### Searching crystals of space group P-3m1 that contain oxygen for a target mean nearest-neighbour distance

Using PBEsol in VASP, we go through 12 crystals of space group P-3m1 that contain oxygen one by one, looking for a mean nearest-neighbour distance of 1.985 Å within 0.020 Å.

The mean atomic mass of each candidate is known beforehand and is shown below.

```
candidate  mean atomic mass (u)
MgCd2O3                      50
ScAl2FeO6                    25
Sr3TeO2                      70
LaSc2BiO6                    53
Li2TaO2                      45
Ba2MgO3                      58
NaAuO2                       63
HfTa2O6                      71
Mg2SnO4                      33
Pr2SO2                       69
CsRe2BiO8                    70
LaGa2BiO6                    58
```

In earlier results for crystals of space group P-3m1 that contain oxygen, the ones whose mean atomic mass is higher mostly have a mean nearest-neighbour distance that is larger, so the mean atomic mass is a useful guide here. The search begins with MgCd2O3. Its mean nearest-neighbour distance is 2.246 Å. The result is too high, so the next mean atomic mass should be lower. Mg2SnO4 has 33 u. It gives 1.982 Å. That fits the target of 1.985 Å, so this crystal is the answer.